The question here is which of 12 crystals that contain nitrogen has a minimum direct gap of 1.64 eV, within 0.10 eV. We calculate the minimum direct gap one candidate at a time, with rev-vdW-DF2 in VASP. The structures used here were relaxed beforehand with PBEsol. For every candidate the mean atomic mass is known in advance, as shown here.

```
candidate,mean atomic mass (u)
ScAlN2 (R-3m),25.0
SiGeSnN4 (Cm),39.4
HfSiN2O (Cc),50.1
ZrSiN2O (Cc),32.7
ScInN2 (P-6m2),46.9
HfGe5N8 (Pm),46.7
ScInN2 (Pmmn),46.9
HfSiGeN4 (Cm),47.9
Ge2SiN4 (R3m),32.8
SiSnN2O (Cc),38.2
Hf3Ge3N8 (P-6),61.8
SiGeN2O (Cc),28.9
```

Previous results for crystals that contain nitrogen show minimum direct gap mostly decreasing as mean atomic mass increases, so the candidates are chosen with that in mind.

1. We start with HfSiN2O, which gives 3.55 eV.
2. We need to come down, so we try Hf3Ge3N8, whose mean atomic mass of 61.8 u is higher. The calculation gives 1.57 eV.

This is the crystal we were looking for, and the search ends here.